The target here is a mean nearest-neighbour distance of 2.692 Å for ZnCdTe2 (P3m1), accepted within 0.001 Å. Runs at different values of the biaxial strain in the (0001) plane are calculated with r2SCAN in VASP 6.6.1 until one meets it. The set of settings for which runs can be carried out is fixed to -1, 0, +1 and +2 %.

A first run is made at 0 %. It gives 2.701 Å.
A result that is too high can be corrected with a known relation, namely that stretching a crystal usually moves its atoms apart. Following it, the search continues at -1 %, which gives 2.692 Å.
This meets the target: at -1 %, the result is 2.692 Å. In total, two runs were needed.